Screening crystals that contain bismuth for a target band gap

This search looks among 10 crystals that contain bismuth for one with a band gap of 1.59 eV, within 0.06 eV. Candidates are calculated one by one with revPBE in GPAW 26.7.0. The structures used here were relaxed with PBEsol before these calculations were made.

All candidates have a known mean atomic mass. The table gives these values.

```
candidate  structure  mean atomic mass (u)
YIn2BiO6       P-3m1                  62.4
AlBiO3           R3m                  56.8
AuBiTe2         P3m1                 165.3
ScIn2BiO6      P-3m1                  58.0
Lu2BiP          R-3m                 147.5
LuBi2           Cmce                 197.6
LaIn2BiO6      P-3m1                  67.4
YBi2            Cmce                 169.0
LuScBiP         P2/m                 115.0
Al2BiSb        P-4m2                  96.2
```

For crystals that contain bismuth, earlier results link the mean atomic mass and the band gap. A higher mean atomic mass mostly means a smaller band gap. The choice of candidates follows this rule. The first candidate is LuScBiP. Its band gap comes out at 0.00 eV. The value falls short of the target. AlBiO3, whose mean atomic mass is lower at 56.8 u, is calculated next. It gives 2.63 eV. A straight line through the last two points suggests a mean atomic mass of about 79.8 u. The candidate left that comes nearest is LaIn2BiO6, with 67.4 u. It gives 1.60 eV. The result is close enough to the target of 1.59 eV. This crystal is the answer, found after three runs.